### Which of the crystals of three elements comes closest to the target longitudinal speed of sound

We have been working through 13 crystals of three elements to find one with a longitudinal speed of sound of 4.9 km/s, within 0.1 km/s, by calculating the longitudinal speed of sound of each candidate in turn with HSE06 in the unnamed code.

The mean nearest-neighbour distance of each candidate is known from earlier calculations and is listed in the table below.

| candidate | structure | mean nearest-neighbour distance (Å) |
|---|---|---|
| BaSnO3 | cubic perovskite | 2.2314 |
| NaTaO3 | cubic perovskite | 2.1333 |
| CeSnO4 | R-3m | 2.2262 |
| TaAgO3 | cubic perovskite | 2.1426 |
| SrTiO3 | R3m | 2.0514 |
| CdBiO3 | R3 | 2.1605 |
| BaTiO3 | cubic perovskite | 2.1532 |
| BaGeO3 | cubic perovskite | 2.1125 |
| Ti4C3N | Pm-3m | 2.1387 |
| Ge3Sn3N8 | Imm2 | 1.9863 |
| MgCdS2 | P-4m2 | 2.4783 |
| LiTaO3 | cubic perovskite | 2.1240 |
| CaGeO3 | cubic perovskite | 2.0200 |

For crystals of three elements, previous results indicate that the longitudinal speed of sound tends to be lower where the mean nearest-neighbour distance is larger, and the choice of the next candidate followed this trend.

A first calculation, for NaTaO3, yielded a longitudinal speed of sound of 7.5 km/s. Since the value lay above the target, the next candidate was BaSnO3, which has a larger mean nearest-neighbour distance of 2.2314 Å, and its calculation returned 6.4 km/s. With the value above the target, we moved to MgCdS2, whose mean nearest-neighbour distance of 2.4783 Å is larger, and found 5.0 km/s. That matches the target of 4.9 km/s, and the search was complete.